**Tuning the volume per atom of Ga8Se5S3 (Cm) by biaxial strain in the (100) plane**

This search determines the biaxial strain in the (100) plane that brings the volume per atom of Ga8Se5S3 (Cm) to 23.137 Å³, within 0.080 Å³. Calculations use SevenNet-l3i5+D3(BJ) and are performed in SevenNet. Runs are available only at the following settings: -3.6, -2.4, -1.2 and 0 %.

Run 1, at 0 %: 23.381 Å³. The current result is too high. It is known that stretching a crystal usually gives it more volume. Accordingly, -1.2 % is chosen next. Result: 22.973 Å³. No available setting meets the tolerance. The target of 23.137 Å³ falls between the results for -1.2 % and 0 %, which are adjacent settings. Closest result: 22.973 Å³, with -1.2 %. A straight line between the two results gives the target at approximately -0.7 %.